**Tuning the density of Mg2Si (antifluorite) by adjusting the share of Si replaced by Ge**

At what share of Si replaced by Ge does the density of Mg2Si (antifluorite) reach 2.96 g/cm³, to within 0.05 g/cm³? Calculations with PET-OMat-S in UPET 0.3.1 answer the question. The choice is limited, as the calculations can be carried out only at 0, 25, 50, 75 and 100 %.

Starting at 50 %, we obtain 2.52 g/cm³.

This is below the target, but one run alone cannot say in which direction to move. A second run at 100 % gives 3.06 g/cm³.

The target lies between the results at 50 % and 100 %, so the next run is at 75 %, between the two. It gives 2.79 g/cm³.

Neither 75 % nor 100 % will do, although the target of 2.96 g/cm³ sits between their results. These are neighbouring settings, so nothing in between is available. The best that can be offered is 100 %, at 3.06 g/cm³, while a linear estimate places the ideal setting near 91 %.